**Tuning the volume per atom of TaC (rock salt) by varying the share of Ta replaced by Nb**

Runs with PET-OMAD-S in UPET 0.3.1 were used to locate the share of Ta replaced by Nb at which the volume per atom of TaC (rock salt) equals 11.003 Å³ to within 0.004 Å³. Calculations can only be done at 0, 25, 50, 75 and 100 %.

A first calculation at 0 % returns 10.941 Å³. The opening run was at the limit of the settings and gave too low a value. All other settings are therefore on the same side, and 50 % came next. It returned 10.981 Å³. From the last two runs, a linear estimate lands at about 78 %. At 75 %, the closest setting available, the result is 11.004 Å³. With this result inside the tolerance, the search is complete after three runs.

The runs from the description above, listed in the order they were done:

```
share replaced (%)  volume per atom (Å³)
0                                 10.941
50                                10.981
75                                11.004
```